**A target substitution energy among bismuth-doped crystals**

The aim is to find, among 15 bismuth-doped crystals, one whose substitution energy comes to 8.77 eV, within 0.30 eV. I ran SevenNet-l3i5 in SevenNet 0.13.0 for one candidate at a time. For reference, this table shows the change in volume per atom of each candidate from earlier calculations.

```
candidate   crystal structure                                                                 defect  change in volume (%)
Cd6SeS5                  P3m1                                             Bi-doped, cell of 36 atoms                  1.27
MgCu4Sn                 F-43m                                             Bi-doped, cell of 24 atoms                  1.40
SiO2                 P4_2/mnm                                             Bi-doped, cell of 24 atoms                 10.32
Hf3N4                   I-43d                                             Bi-doped, cell of 28 atoms                  3.61
KLuS2                    C2/m  Bi-doped, −1.5% biaxial strain in the (10-10) plane, cell of 36 atoms                  1.84
Si3Sn                   P-4m2                                             Bi-doped, cell of 32 atoms                  1.00
ZnCd2HgTe4               P3m1                                             Bi-doped, cell of 32 atoms                  0.42
HfTi4N4                  I4/m                                             Bi-doped, cell of 36 atoms                  3.09
MgO                 rock salt                                             Bi-doped, cell of 32 atoms                  8.22
Ti3NbO8                  Pmm2                                             Bi-doped, cell of 24 atoms                  4.41
GeSn                     P3m1                                             Bi-doped, cell of 24 atoms                  2.91
Ge3Sn3N8                 R-3m                                             Bi-doped, cell of 28 atoms                  2.10
TiMoN2                    P-6                                             Bi-doped, cell of 36 atoms                  4.39
Li2PtSb                 F-43m                                             Bi-doped, cell of 32 atoms                  0.91
NaAlTeS                  Pmm2                                             Bi-doped, cell of 32 atoms                  0.11
```

In my earlier results for bismuth-doped crystals, those with a larger change in volume per atom mostly also have a higher substitution energy. I used this to guide the choice, but only within bismuth-doped crystals. I calculated Bi-doped Cd6SeS5 first. The result was 1.17 eV. Too low. I picked Bi-doped MgO next, with a larger change in volume per atom of 8.22 %, and obtained 8.29 eV. That is too low, so I moved to a crystal with a larger change in volume per atom: Bi-doped SiO2, at 10.32 %. It gave 8.59 eV. This crystal is the one I was looking for, so the search ends here.